The task is to find the biaxial strain in the (001) plane at which K2LiVS4 (Fddd) has a band gap of 1.456 eV, to within 0.007 eV. The answer is sought through PBEsol calculations in VASP 6.6.1. The settings open to calculation are restricted to -2, -1, 0, +1 and +2 %.

The first calculation, at 0 %, yields 1.493 eV. With the value too high and only one run available, the direction is unknown, and a second run at -1 % returns 1.454 eV.

That result lies within the tolerance, and the search is complete. By interpolation between runs, the setting for exactly 1.456 eV is roughly -0.95 %.